This study searches for the biaxial strain in the (001) plane that brings the band gap of TlSbO2 (P4mm) to 1.53 eV, to within 0.01 eV, using HSE06@PBE calculations in GPAW. The crystal structures used here had been relaxed beforehand with PBE+D3(BJ). Only the settings -2.25, -1.5, -0.75 and 0 % were available for the runs.

We start at 0 %, where the calculation yields 1.72 eV. The opening run sat at one end of the available settings, and the value it produced was too high. The remaining candidates all lie on one side, so −0.75 % comes next. Its result is 1.66 eV. A straight line through the last two runs reaches the target at about −2.37 %. The nearest available setting is −2.25 %, which gives 1.53 eV. Since this falls within the tolerance, the search is finished.